Target: a maximum atomic spin moment of 1.849 μB for CrNiAs2 (P-3m1), within 0.009 μB. Calculations with PBEsol in VASP search over biaxial strain in the (0001) plane. Only the settings -0.5, 0, +0.5 and +1 % are available for runs.

The first run, at +0.5 %, gives 1.915 μB. One run cannot tell which way lowers the value. A run at 0 % gives 1.854 μB. The result lies within tolerance, and the search is complete after two runs.